This entry records a search for the pressure that brings the minimum direct gap of TiSi2SnO8 (P3) to 3.684 eV, with a tolerance of 0.008 eV. Each run uses WC in ABINIT. The crystal structures were relaxed beforehand with PBEsol. Results can only be obtained for 0, 1.5, 3 and 4.5 GPa.

Starting at 0 GPa, the result is 3.543 eV. With the first result too low at an end of the range, only one side of the settings was left to try. Setting 3 GPa came next and yielded 3.703 eV. The results at 0 GPa and 3 GPa bracket the target. A run at 1.5 GPa, which lies between them, gives 3.683 eV. As this is within the tolerance around the target, the search ends. An interpolation between the runs puts the point of exactly 3.684 eV at roughly 1.58 GPa.